Adjusting biaxial strain in the (001) plane to reach a chosen volume per atom for NbP (I4_1md)

For NbP (I4_1md), at which biaxial strain in the (001) plane does the volume per atom come to 15.88 Å³ within 0.03 Å³? This is settled by PET-MAD-S 1.6+D3(BJ) calculations in UPET. Only 0, +1, +2 and +3 % are on offer as run settings.

A first calculation at 0 % comes out at 15.70 Å³.
Because stretching a crystal usually gives it more volume, and the current value is too low, +1 % is the setting to try next. It gives 15.87 Å³.
Inside the tolerance, so no further runs are needed. Two runs in all.